ZnO (rock salt): setting the band gap by share of Zn replaced by Mg

The question is which share of Zn replaced by Mg brings the band gap of ZnO (rock salt) to 2.39 eV, within 0.20 eV. Calculations with r2SCAN in VASP 6.6.1 answer it. Runs are possible only at 0, 25, 50, 75 and 100 %.

First setting: 25 %. Result: 1.84 eV.
This undershoots the target. A second setting, 50 %, tests the direction. The result is 2.31 eV.
At 50 %, the result is 2.31 eV. This meets the target of 2.39 eV. The search took two runs.